We searched 11 crystals with the rock-salt structure for a minimum direct gap of 8.84 eV (tolerance 0.10 eV), calculating one candidate after another with G0W0@LDA in ABINIT 10.8.3. Before the calculations, the structures were relaxed using PBE.

For all candidates the mean atomic mass is already available:

| candidate | mean atomic mass (u) |
|---|---|
| CaS | 36.07 |
| NaBr | 51.45 |
| SrO | 51.81 |
| SrSe | 83.30 |
| NaI | 74.95 |
| RbI | 106.18 |
| KI | 83.00 |
| LiCl | 21.20 |
| NaCl | 29.22 |
| NaF | 20.99 |
| KH | 20.05 |

Earlier results for crystals with the rock-salt structure suggest that the minimum direct gap is mostly smaller where the mean atomic mass is higher, and the search uses this as a guide.

First up is KI: its minimum direct gap comes out at 5.96 eV.

Since the value falls short, we chose CaS, with a lower mean atomic mass of 36.07 u, and obtained 5.12 eV.

CaS does not follow the rule of thumb: its result lies further from the target, so the mean atomic mass alone is not enough. We continued. Since the value falls short, we chose NaF, with a lower mean atomic mass of 20.99 u, and obtained 10.67 eV.

Linearly, the target should lie at a mean atomic mass of about 25.96 u. The nearest remaining crystal is NaCl (29.22 u), which gives 8.00 eV.

From the last two runs, a linear estimate points to a mean atomic mass of about 26.63 u. LiCl, with 21.20 u, is closest among the rest and yields 8.86 eV.

This is the crystal sought, so the search ends here.